### Screening films with (10-10) faces by surface energy

This search looks for a crystal among 11 films with (10-10) faces whose surface energy comes to 1.273 J/m², to within 0.100 J/m². Each is calculated in turn with PBEsol in Quantum ESPRESSO. Mean nearest-neighbour distance of the candidates, from earlier calculations:

| candidate | crystal structure | film | mean nearest-neighbour distance (Å) |
|---|---|---|---|
| CoCuSn2(10-10) | P-3m1 | 10.3 Å | 2.52 |
| CuAuSn2(10-10) | P-3m1 | 3.7 Å | 2.61 |
| Ti2CN(10-10) | R-3m | 3.5 Å | 1.98 |
| ZnTe(10-10) | wurtzite | 11.1 Å | 2.58 |
| AlP(10-10) | wurtzite | 13.4 Å | 2.33 |
| GaInN2(10-10) | R-3m | 4.5 Å | 1.98 |
| Pb3Te2Se(10-10) | P-3m1 | 15.5 Å | 3.01 |
| Zn2SeS(10-10) | P6_3mc | 6.7 Å | 2.28 |
| NaLaTe2(10-10) | R-3m | 6.6 Å | 3.04 |
| Be2Fe(10-10) | P6_3/mmc | 10.8 Å | 2.14 |
| Zr2AlN(10-10) | P6_3/mmc | 11.2 Å | 2.37 |

For films with (10-10) faces, a larger mean nearest-neighbour distance has mostly gone with a lower surface energy in earlier results. That trend steers the selection.

1. Starting with Zr2AlN(10-10), the surface energy comes out as 2.402 J/m².
2. Result too high. Next candidate CuAuSn2(10-10), mean nearest-neighbour distance 2.61 Å, larger than before. Result 0.711 J/m².
3. Line through the last two results: mean nearest-neighbour distance ≈ 2.53 Å. Nearest candidate left is CoCuSn2(10-10) at 2.52 Å. It gives 1.249 J/m².

That matches the target of 1.273 J/m², so this crystal is the answer. Search closed after three runs.